The task is to find the biaxial strain in its plane that gives TiSnSe2S2 (single layer) a mean nearest-neighbour distance of 2.5601 Å, to within 0.0020 Å. The mean nearest-neighbour distance is calculated with PBE in VASP 6.6.1. Calculations can be run only at the settings 0, +1.5, +3 and +4.5 %.

A first calculation at 0 % gives 2.5440 Å. The current value is too low. Since stretching a crystal usually moves its atoms apart, the setting should move accordingly. The next run uses +3 %. Its value is 2.5735 Å. The last two runs define a straight line. It meets the target at roughly +1.6 %, so the next run is at +1.5 %. The value is 2.5588 Å. The tolerance is satisfied. The search therefore ends.

The following table gathers the runs just described. Their order is the order of execution.

| strain (%) | mean nearest-neighbour distance (Å) |
|---|---|
| 0 | 2.5440 |
| 3 | 2.5735 |
| 1.5 | 2.5588 |